### Tuning the density of states near the Fermi level of Nb2WMo (P2/m) by share of Nb replaced by Sc

The question is at which share of Nb replaced by Sc the density of states near the Fermi level of Nb2WMo (P2/m) reaches 0.76 states/eV per atom, within 0.01 states/eV per atom. Calculations with AM05 in VASP answer it. The structures used here come from an earlier relaxation with PBE. Only the settings 0, 6.25, 12.5 and 25 % are available for runs.

The first run, at 25 %, gives 0.95 states/eV per atom. The first setting tried was the outermost one available. The value it produced was too high. Only one direction is left open. The next run uses 6.25 % and returns 0.76 states/eV per atom. The tolerance is met. The search is complete after two runs.